Screening crystals of space group I-42m by band gap

I wanted to find, among 12 crystals of space group I-42m, one with a band gap of 2.666 eV give or take 0.100 eV. Each candidate was calculated in turn with BLYP in VASP 6.6.1. I took the crystal structures from an earlier relaxation with r2SCAN and did not relax them again. The table below gives the known mean atomic mass of each candidate.

| candidate | mean atomic mass (u) |
|---|---|
| HfZnAu2S4 | 95.8 |
| Cu3SbSe4 | 78.5 |
| ZnAu2GeS4 | 82.5 |
| LaScAl2O6 | 33.4 |
| NbCu3Se4 | 74.9 |
| ZnAu2SiS4 | 77.0 |
| LaAl2BiO6 | 49.8 |
| ZnAu2SnS4 | 88.3 |
| BaNa2SiSe4 | 65.9 |
| ZnCu2GeSe4 | 72.6 |
| LaYAl2O6 | 37.8 |
| BaNa2SiTe4 | 90.2 |

For crystals of space group I-42m, earlier results show that those with a higher mean atomic mass mostly have a smaller band gap, so I used that to guide the choice.

The first run, on LaScAl2O6, gives 3.083 eV. With the value too high, the next candidate is LaYAl2O6, with a higher mean atomic mass (37.8 u). It yields 3.813 eV. That result for LaYAl2O6 goes against the trend, so the mean atomic mass alone doesn't decide it. I continued from this point. With the value too high, the next candidate is LaAl2BiO6, with a higher mean atomic mass (49.8 u). It yields 2.685 eV. So this crystal is the answer, after three runs.